We want the minimum direct gap of MgGeO3 (P4mm) to come to 2.417 eV, within 0.005 eV, by changing the pressure. Calculations with PBE+D3(BJ) in GPAW show when it does. Only the settings 0, 0.5, 1 and 1.5 GPa are available for runs.

At 0.5 GPa, the first result is 2.380 eV.
This is below the target, but one point does not give a direction. A second run at 1.5 GPa gives 2.449 eV.
Draw a straight line through the last two results: it hits the target near 1.04 GPa. The nearest setting we can use is 1 GPa, and it gives 2.416 eV.
That is close enough to 2.417 eV, so we stop.